Locating a wanted Fermi velocity among crystals of space group F-43m

Among 9 crystals of space group F-43m, the search looks for a Fermi velocity of 7.54 ×10⁵ m/s, within 0.20 ×10⁵ m/s. Each candidate receives its own calculation with revPBE in FLEUR MaX-R8.1. Before these calculations, a relaxation with PBE fixed the crystal structures. The table below gives the known mean atomic mass for all candidates.

| candidate | mean atomic mass (u) |
|---|---|
| FeCoNi2 | 58.0 |
| MnCoNi2 | 57.8 |
| CoNi2Ru | 69.3 |
| GaNiCuPd | 74.6 |
| CoNi2Pd | 70.7 |
| GaNiCuAu | 97.2 |
| GaNiCuAg | 75.0 |
| LaMgAlAu | 96.8 |
| GaNiCuPt | 96.8 |

In earlier results for crystals of space group F-43m, the Fermi velocity is mostly higher when the mean atomic mass is higher. The candidates are chosen with this in mind.

Starting with LaMgAlAu, the search obtains 6.69 ×10⁵ m/s. The value is too low, so GaNiCuAu, with a higher mean atomic mass of 97.2 u, comes next and gives 7.63 ×10⁵ m/s. This crystal is the one the search looks for, so the search stops here.